At which isotropic strain does the volume per atom of ZrSe2 (CdI2 type) reach 21.15 Å³, give or take 0.10 Å³? Calculations with PBEsol in the unnamed code can answer that. Runs are possible at -2.11, -1.72, -1.31, 0, +1.47 and +4.22 %, and at no other settings.

At 0 %, the first calculation comes out at 22.59 Å³.

The value so far is too high. Since a stretched lattice has more volume per atom, the next setting to try is −1.72 %, which gives 21.44 Å³.

The last two runs, joined by a straight line, reach the target at roughly −2.15 %. So the next run is at −2.11 %, the nearest setting available, giving 21.19 Å³.

That is within the tolerance, so the search ends here after three runs.

All of the runs mentioned so far are collected below, in the order they were done.

```
strain (%)  volume per atom (Å³)
0                          22.59
−1.72                      21.44
−2.11                      21.19
```